### Selecting from films that contain copper by net spin moment per atom

The aim is to find which of 9 films that contain copper has a net spin moment per atom of 0.9 μB, within 0.1 μB. The net spin moment per atom is calculated for one candidate at a time with PBEsol in VASP 6.6.1.

For each candidate, the mean nearest-neighbour distance from earlier calculations is given below.

```
candidate,crystal structure,film,mean nearest-neighbour distance (Å)
Co2Cu(11-20),CdI2 type,4.9 Å,2.349
Cu3SO2(101),–,"8 Å, S at the surface",1.942
Ni2Cu2Ru(001),C2/m,4.1 Å,2.427
Mg2Zn3CuO6(10-10),–,"10 Å, Cu at the surface",1.977
LaCoCuGe2(100),I-4m2,4.1 Å,2.380
MgCuO2(100),Pmn2_1,8.3 Å,1.894
Mn2AlCu(110),Pmmm,6.4 Å,2.556
Co3Cu(001),–,"8 Å, Cu at the surface",2.388
Mg2ZnCuO4(001),–,"12 Å, Cu at the surface",2.054
```

In earlier results for films that contain copper, the mean nearest-neighbour distance and the net spin moment per atom mostly rise together: a larger mean nearest-neighbour distance comes with a larger net spin moment per atom. This is used to select candidates. Starting with Mg2Zn3CuO6(10-10), the result is 0.1 μB. Since the value is below the target, a crystal with a larger mean nearest-neighbour distance is chosen next. This is Co2Cu(11-20) (2.349 Å), which gives 1.1 μB. Since the value is above the target, a crystal with a smaller mean nearest-neighbour distance is chosen next. This is Mg2ZnCuO4(001) (2.054 Å), which gives 0.1 μB. The search ends without a match. Judging from the results so far and the rule guiding the search, the wanted crystal should have a mean nearest-neighbour distance between 2.054 Å and 2.349 Å, but none of the remaining candidates falls in that range. The closest result was that of Co2Cu(11-20), at 1.1 μB.